At which share of Mg replaced by Cd does the band gap of MgO (rock salt) come to 0.974 eV, within 0.200 eV? Calculations with r2SCAN in VASP are used to answer this. Geometries come from a prior relaxation with PBEsol. Only the following settings can be computed: 0, 25, 50 and 75 %.

Starting at 0 %, the result is 5.623 eV. The first run used the setting at one end of the range. Its value was too high. Only settings on one side are left, so 25 % is next. It gives 1.821 eV.

Since the last step fell short of the target, the next setting is 50 %. The result is 1.019 eV. With this result the target of 0.974 eV is met within the tolerance, after three runs in total.